### Search among hafnium vacancies for a target defect formation energy

Among 12 hafnium vacancies, one with a defect formation energy of 9.6 eV within 0.5 eV is sought. PBE calculations in GPAW 26.7.0 treat one candidate at a time.

The following values of outward shift of the neighbours come from earlier calculations on the candidates.

| candidate | crystal structure | defect | mean outward shift of neighbours (Å) |
|---|---|---|---|
| Hf3GeO8 | P-43m | Hf vacancy, cell of 23 atoms | 0.14 |
| Hf2Ti2P3 | R3 | Hf vacancy (next to 6 P and 3 Ti), cell of 27 atoms | -0.04 |
| HfSeS | – | Hf vacancy, sheet, cell of 35 atoms | 0.15 |
| Hf2Ge | I4/mcm | Hf vacancy, cell of 23 atoms | -0.01 |
| Hf3TiC4 | R-3m | Hf vacancy (site 2 of 2), cell of 31 atoms | 0.08 |
| Hf5Ga3 | P6_3/mcm | Hf vacancy (15-fold site), cell of 31 atoms | -0.01 |
| HfB2 | P6/mmm | Hf vacancy, cell of 23 atoms | -0.01 |
| Hf3TeS5 | – | Hf vacancy (6-fold site), sheet, cell of 26 atoms | 0.32 |
| HfMoC | Pnma | Hf vacancy, cell of 23 atoms | -0.02 |
| HfTa2C3 | P-3m1 | Hf vacancy, cell of 23 atoms | 0.06 |
| ZrHf3O8 | I-42m | Hf vacancy (site 1 of 2), cell of 23 atoms | 0.13 |
| ZrHfGe2S2 | P4mm | Hf vacancy, cell of 23 atoms | 0.01 |

Among hafnium vacancies, a larger outward shift of the neighbours has mostly gone with a higher defect formation energy in earlier results. The choice of the next candidate relies on this, within hafnium vacancies only.

First candidate: the Hf vacancy in Hf2Ti2P3, giving 2.1 eV. This is too low, so a crystal with a larger outward shift of the neighbours is next: the Hf vacancy in ZrHf3O8, with 0.13 Å. It gives 15.9 eV. Drawing a straight line through the last two results gives an outward shift of the neighbours near 0.05 Å. The Hf vacancy in HfTa2C3, with 0.06 Å, is the closest left and gives 6.0 eV. The last two results, joined by a straight line, point to an outward shift of the neighbours of about 0.09 Å. Of the remaining crystals, the Hf vacancy in Hf3TiC4 (0.08 Å) is nearest, with 9.4 eV. With this result the crystal meets the target of 9.6 eV, after four runs in all.